Calculations with r2SCAN in VASP are used to find the pressure at which HfSi2GeO8 (Pmmm) has a lattice parameter b of 6.2075 Å, to within 0.0080 Å. The choice is limited to 0, 5, 10 and 20 GPa, because runs were possible only at these settings.

We start at 0 GPa, which gives 6.2992 Å.

Up to this point the value was too high. It is known that pressure usually shortens the lattice parameters, so the search moved to 10 GPa and obtained 6.2124 Å.

The result lies close enough to 6.2075 Å to count as a match, and the search stopped here.